Selecting a crystal with a set volume per atom from crystals of space group Cmm2

The search covers 12 crystals of space group Cmm2 and looks for a volume per atom of 10.000 Å³ within 0.070 Å³. Each candidate is calculated in turn with rigid-ion Morse in LAMMPS 22 Jul 2025. Known mean atomic mass for all candidates:

| candidate | mean atomic mass (u) |
|---|---|
| Zr2SiGeO8 | 34.3 |
| Ti2Sn3O10 | 40.8 |
| SiGeSn2O8 | 38.8 |
| Zr2SiSnO8 | 38.1 |
| ZrSiGe2O8 | 32.7 |
| TiGe2SnO8 | 36.7 |
| ZrSi2GeO8 | 29.0 |
| TiSiSn2O8 | 36.8 |
| Si2GeSnO8 | 31.3 |
| Zr2TiSiO8 | 32.2 |
| SiGe2SnO8 | 35.0 |
| Zr2GeSnO8 | 41.8 |

For crystals of space group Cmm2, the volume per atom is mostly larger where the mean atomic mass is higher, according to earlier results. The next candidate is chosen on this basis.

1. Starting with TiSiSn2O8, the result is 10.628 Å³.
2. Next, with a lower mean atomic mass: ZrSiGe2O8 (32.7 u), giving 9.955 Å³.

The crystal therefore meets the target 10.000 Å³, which completes the search.